Adjusting biaxial strain in the (100) plane to reach a target density for ScPb2SbO6 (P4/mmm)

The aim here is to find the biaxial strain in the (100) plane for which ScPb2SbO6 (P4/mmm) has a density of 8.244 g/cm³, to within 0.020 g/cm³. Calculations were carried out with VASP at the r2SCAN level. Runs are available at 0, +1.2, +2.4 and +3.6 % and at no other settings.

The first run, at 0 %, gives 8.376 g/cm³.

Given that stretching a crystal usually lowers its density, and that the value found so far is too high, the search continues at +2.4 %. The result there is 8.132 g/cm³.

A linear estimate based on the last two points places the target near +1.3 %. We therefore ran at +1.2 %, the closest setting available, and obtained 8.255 g/cm³.

As this falls within the tolerance, the search stops, having taken three runs in total.